A search was made among 10 crystals of space group Pmmm for a Debye temperature of 779.79 K, within 20.00 K, with each candidate calculated in turn using PET-MAD-S 1.6 in UPET 0.3.1.

Previously calculated values of the volume per atom for the candidates were as follows.

```
candidate,volume per atom (Å³)
Ag3Pt,16.76
TiTaSi2,15.03
Nb3AgPtW3,16.68
Y2ScInN4,13.42
CdHg2SnSe4,24.34
VMoSi2,13.38
CsCdIF2,26.57
Sc3GaN4,10.88
TaNbSiGe,16.40
CsSnI2Br,43.81
```

The choice of candidates was guided by earlier results for crystals of space group Pmmm, in which the Debye temperature was mostly lower where the volume per atom was larger.

CdHg2SnSe4 was calculated first, and its Debye temperature was found to be 191.98 K. The value lay below the target, so the search moved to a smaller volume per atom. For Sc3GaN4, with 10.88 Å³, the calculation gave 803.02 K. By a linear estimate from the two latest results, the target corresponds to a volume per atom of about 11.39 Å³. The closest remaining candidate, VMoSi2 at 13.38 Å³, yielded 494.46 K. The search ended without a match. The results so far, together with the rule that guided the search, placed the volume per atom of the wanted crystal between 10.88 Å³ and 13.38 Å³, but none of the untried candidates had a volume per atom in that range. The closest result was that of Sc3GaN4, at 803.02 K.